We look for the pressure that brings the volume per atom of PtS (P4_2/mmc) to 17.979 Å³, within 0.060 Å³, using PBE calculations in VASP. We can compute the crystal only at 0, 2.5, 5, 7.5 and 10 GPa.

At 0 GPa, the calculation returns 19.013 Å³. The value so far is too high. Since pressure lowers the volume per atom, the next run moves to 2.5 GPa, which gives 18.652 Å³.

Drawing a straight line through the two latest points puts the target near 7.2 GPa. At 7.5 GPa, the nearest setting we can use, the value is 18.016 Å³. The value falls inside the tolerance around the target, which ends the search after three runs.